This section asks which of 10 crystals with the zinc-blende structure reaches an elastic constant C12 of 107.22 GPa, to within 4.00 GPa. Candidates are calculated one by one with PET-OMAD-S in UPET 0.3.1.

Earlier calculations provide the mean nearest-neighbour distance of the candidates. The following table summarises them.

```
candidate  mean nearest-neighbour distance (Å)
SnC                                       2.18
SiSn                                      2.60
GaSi                                      2.41
MgSe                                      2.57
ScN                                       2.10
AlP                                       2.37
AgI                                       2.80
SiGe                                      2.40
PbTe                                      3.12
ZrC                                       2.19
```

Earlier results for crystals with the zinc-blende structure show that those with a larger mean nearest-neighbour distance mostly have a lower elastic constant C12. This guides the choice of candidates.

Beginning with GaSi, the calculated elastic constant C12 is 64.15 GPa. Since the result is too low, ScN is chosen next for its smaller mean nearest-neighbour distance of 2.10 Å. It yields 122.75 GPa. A straight line through the last two points indicates a mean nearest-neighbour distance of about 2.18 Å, and SnC, whose mean nearest-neighbour distance of 2.18 Å is the nearest among the rest, returns 92.61 GPa. The three runs did not yield a crystal that meets the target of 107.22 GPa. On the basis of the results and the search rule, such a crystal would have a mean nearest-neighbour distance between 2.10 Å and 2.18 Å. There is no remaining candidate in that range. The closest value obtained was 92.61 GPa, for SnC.